### Band gap across crystals that contain indium: locating a target value

Which of 13 crystals that contain indium reaches a band gap of 2.5 eV, to within 0.1 eV? Candidates are calculated in turn with PBE0 in VASP. The crystal structures had been relaxed beforehand with PBE. For all candidates, the mean atomic mass is available beforehand:

```
candidate,mean atomic mass (u)
Y3ScAl6In2N12 (P31m),36
InCu7O4 (P2/m),52
NaInGeS4 (P6_3),48
Al3In2BN6 (P3m1),34
MgZnIn4O8 (F-43m),48
ScInO3 (R3c),42
ScInSe3 (P6_3/mmc),79
ScInN2 (P4/mmm),47
Sc2GaInN4 (Cmmm),41
AlIn4Sb5 (I-4),110
AlIn5As4P2 (Pm),80
GaInN2 (P3m1),53
AlInO3 (R32),38
```

Within crystals that contain indium, those with a higher mean atomic mass have mostly shown a smaller band gap in earlier results, and the selection follows this rule.

First, ScInO3 is calculated, giving a band gap of 4.9 eV. With the result above the target, the search moves to a higher mean atomic mass and takes AlIn5As4P2 (80 u), which gives 1.5 eV. A value that is too low calls for a lower mean atomic mass, so GaInN2, whose mean atomic mass is 53 u, is calculated next, giving 2.0 eV. Since the result falls short of the target, the next choice is ScInN2, whose mean atomic mass of 47 u is lower. It yields 2.1 eV. After four runs, the search stops short of its aim. The accumulated results and the guiding rule place the mean atomic mass of the wanted crystal between 42 u and 47 u. None of the remaining candidates lies in that interval, and the nearest value obtained was 2.1 eV, for ScInN2.